Goal: among 12 crystals of four elements, one with a band gap of 1.48 eV, within 0.10 eV. Candidates run one by one with PBE in Quantum ESPRESSO 7.5.

Each candidate already has a calculated formation energy, listed below.

| candidate | formation energy (eV/atom) |
|---|---|
| Ba2SrHf3O9 (Cmmm) | -3.361 |
| Zn3Cd5SeS7 (R3m) | -0.675 |
| GaIn7As4P4 (Pmm2) | -0.245 |
| Mg2ZnCdO4 (P4mm) | -1.834 |
| K2YAuCl6 (Fm-3m) | -1.682 |
| CoPdRuSi6 (I4mm) | -0.317 |
| AlGaCu2S4 (I-4) | -0.700 |
| Al5InP3N3 (P3m1) | -0.489 |
| Hf2TiSnO8 (P2) | -2.903 |
| Sc5AlIn2N8 (P3m1) | -1.169 |
| Nb2WCN2 (Immm) | -0.531 |
| Al4CoCu2Rh (P4/mmm) | -0.502 |

The choice is guided by earlier results for crystals of four elements: where the formation energy is higher, the band gap is mostly smaller.

GaIn7As4P4 first: 0.00 eV. The result is too low, so Sc5AlIn2N8 follows, its formation energy lower at -1.169 eV/atom. Result 1.54 eV. Done: Sc5AlIn2N8 gives 1.54 eV, in two runs.